# TiSi (rock salt): finding the right biaxial strain in the (001) plane for a target maximum zone-centre phonon frequency without LO shift

At which biaxial strain in the (001) plane does the maximum zone-centre phonon frequency without LO shift of TiSi (rock salt) come to 402 cm⁻¹, give or take 1 cm⁻¹? We answer this with PBE runs in GPAW. The available settings are limited to -1.5, -1, -0.5 and 0 %, and the answer must be sought among these.

The first run, at 0 %, gives 394 cm⁻¹.

First run was at the edge of the available settings, and the value fell short. That leaves only settings on one side to try. Running -1 % next: 412 cm⁻¹.

From a straight line through the two latest results, the target should be near -0.44 %. At -0.5 %, the closest option, the result is 403 cm⁻¹.

This falls within the tolerance of the target, and the search ends after three runs.